Target: volume per atom of 14.13 Å³ for RhMo (R-3m), within 0.03 Å³. Setting to vary: biaxial strain in the (0001) plane. Calculations with PBEsol in the unnamed code. Settings are limited to -1, 0, +1 and +2 %. Other values cannot be run.

Started at 0 %. Result: 14.35 Å³.
-1 % is next, because stretching a crystal usually gives it more volume and the value so far is too high. It gives 14.15 Å³.
The result is within the tolerance. The search is finished after two runs.